We look for the biaxial strain in the (001) plane that brings the density of Ga2O3 (C2/m) to 5.847 g/cm³, to within 0.010 g/cm³, calculating with PET-OMat-S+D3(BJ) in UPET 0.3.1. Only the settings -3, -2, -1 and 0 % were available for the calculations.

Starting with −2 %, we get 5.924 g/cm³. The value so far is too high. Since stretching a crystal usually lowers its density, the next setting should lie on the side that corrects this, so we try −1 %, which gives 5.844 g/cm³. Since the result now agrees with the target within the tolerance, no further runs are needed. From interpolation between the runs, exactly 5.847 g/cm³ corresponds to roughly −1.04 %.